The question is which of 11 crystals that contain aluminium has a minimum direct gap of 1.330 eV, to within 0.100 eV. We answer it with rSCAN calculations in VASP 6.6.1, one candidate at a time.

We collect the volume per atom of the candidates, taken from earlier calculations, in the following table.

| candidate | structure | volume per atom (Å³) |
|---|---|---|
| AlGa2Sb3 | Imm2 | 29.1 |
| Al2O3 | R-3 | 8.9 |
| Sc2AlInN4 | I-4m2 | 11.0 |
| GaAlP2 | Pmc2_1 | 20.3 |
| Al2Ru | Fddd | 13.7 |
| ScAlInN3 | P3m1 | 10.8 |
| AlSbO4 | P3_221 | 15.3 |
| AlP | zinc blende | 20.4 |
| AlGaAg2O4 | C2/m | 10.9 |
| AlBP2 | P-4m2 | 15.8 |
| AlGa2As3 | I-4m2 | 22.9 |

Among crystals that contain aluminium, a larger volume per atom mostly goes with a smaller minimum direct gap in earlier results. We use this trend to choose the next candidate.

We start with AlGa2Sb3, whose minimum direct gap comes out at 0.816 eV. To bring the value up, we select AlGa2As3, whose volume per atom of 22.9 Å³ is smaller, and obtain 1.321 eV. This crystal is the one sought, and the search ends.